The task is to find which of 12 aluminium vacancies in crystals that contain arsenic has a defect formation energy of 3.10 eV, within 0.10 eV. The defect formation energy is calculated for one candidate at a time, with MACE-MPA-0 in MACE. Earlier calculations give the outward shift of the neighbours for every candidate. They are listed below.

| candidate | crystal structure | defect | mean outward shift of neighbours (Å) |
|---|---|---|---|
| GaAlAs2 | P3m1 | Al vacancy, −0.8% biaxial strain in the (0001) plane, cell of 35 atoms | −0.3 |
| Al4Ga4AsP7 | P3m1 | Al vacancy (site 2 of 4), cell of 47 atoms | −0.1 |
| Al2SbAs | Cm | Al vacancy (site 1 of 6), cell of 23 atoms | −0.3 |
| Al5Ga3As8 | Cm | Al vacancy (site 4 of 4), cell of 31 atoms | −0.2 |
| Al2Ga2Sb2AsP | Pm | Al vacancy (next to 1 As and 3 Sb), cell of 31 atoms | −0.4 |
| Al2In3Sb2As3 | R3m | Al vacancy (next to 3 As and 1 Sb), cell of 29 atoms | −0.1 |
| AlIn2AsP2 | P-3m1 | Al vacancy, cell of 23 atoms | 0.1 |
| Al7AsP6 | Cm | Al vacancy (site 3 of 7), cell of 41 atoms | −0.1 |
| Al6Sb3As2P | Pm | Al vacancy (site 5 of 6), cell of 47 atoms | −0.3 |
| Al4Sb3As | Cm | Al vacancy (site 4 of 4), cell of 31 atoms | −0.3 |
| Al8AsP7 | R3m | Al vacancy (site 5 of 8), cell of 47 atoms | −0.1 |
| Al4BiAs3 | P3m1 | Al vacancy (site 3 of 4), cell of 31 atoms | −0.5 |

For aluminium vacancies in crystals that contain arsenic, earlier results link outward shift of the neighbours and defect formation energy. A higher value of one mostly comes with a higher value of the other. The choice of candidates follows this.

Candidate 1 is the Al vacancy in Al2Ga2Sb2AsP, with a defect formation energy of 1.40 eV. The result is too low. So the search turns to a larger outward shift of the neighbours. The choice is the Al vacancy in Al4Ga4AsP7, at −0.1 Å. Its result is 4.04 eV. By a straight line through the last two points, the target lies near an outward shift of the neighbours of −0.2 Å. Of the candidates left, the Al vacancy in Al5Ga3As8 is closest, with −0.2 Å. It yields 3.11 eV. The tolerance is met. The search ends after three runs.